**Which strain along [010] under uniaxial stress gives SiGe2SnO8 (Pmmm) the wanted minimum direct gap**

Finding the strain along [010] under uniaxial stress at which the minimum direct gap of SiGe2SnO8 (Pmmm) is 3.11 eV, within 0.01 eV, took several HSE06@PBE calculations in GPAW, which I describe below. The geometries come from an earlier relaxation with PBE, not from these calculations. Runs are possible only at -2, -1, 0, +1 and +2 %, so that is the set of settings to choose from.

The first run, at -1 %, gave 3.04 eV. Since the result was too low and one point alone gives no direction, I added a run at -2 %, which came out at 3.11 eV. Since this lies within the tolerance, the search was complete after two runs.